### Tuning the volume per atom of SrBiIO2 (Cmcm) by varying the strain along [100] under uniaxial stress

The question was at which strain along [100] under uniaxial stress SrBiIO2 (Cmcm) would have a volume per atom of 22.431 Å³, to within 0.007 Å³. Calculations with PBEsol in the unnamed code were used to answer it. Runs were possible only at the settings -1.5, -1, -0.5 and 0 %, so the calculations were limited to these values.

The search began at −1 %, with a result of 22.385 Å³. At this point the value was too low. From physics, stretching a crystal usually gives it more volume. Following this, −0.5 % was run next and gave 22.434 Å³. This result was close enough to the target of 22.431 Å³, and the search was stopped after two runs.